Aim: find the pressure at which Ga2SbCl (P-6m2) has a mean nearest-neighbour distance of 2.610 Å, within 0.001 Å. Method: rev-vdW-DF2, run in VASP 6.6.1. Calculations are limited to 0, 0.5, 1 and 2 GPa.

The first run, at 0 GPa, gives 2.618 Å. The value so far is too high. Since pressure usually brings the atoms closer together, the next setting is 1 GPa, on the side this points to. It gives 2.610 Å. That meets the target of 2.610 Å within the tolerance, so no further runs are needed.